This search looks among 9 crystals of space group Fm-3m that contain calcium for one whose shear modulus is 7 GPa within 1 GPa, calculating candidates one by one with MACE-MPA-0 in MACE.

Values of the formation energy from earlier calculations are available for all candidates and appear in the table that follows.

```
candidate,formation energy (eV/atom)
BaCaTa2O6,-2.944
Ca2LiReO6,-2.378
SrCaRu2O6,-1.844
CaLaTa2O6,-2.915
BaCaRu2O6,-1.819
Sr7Ca,0.009
Ca6SiCO2,-1.121
BaCaNb2O6,-2.846
SrCaNb2O6,-2.857
```

For crystals of space group Fm-3m that contain calcium, earlier results indicate that the shear modulus is mostly lower where the formation energy is higher, and the search made use of this. We begin with SrCaNb2O6, which gives 71 GPa. The result is above the target, so Sr7Ca, with a higher formation energy of 0.009 eV/atom, is calculated next and gives 7 GPa. This crystal therefore meets the target of 7 GPa, which completes the search after two runs.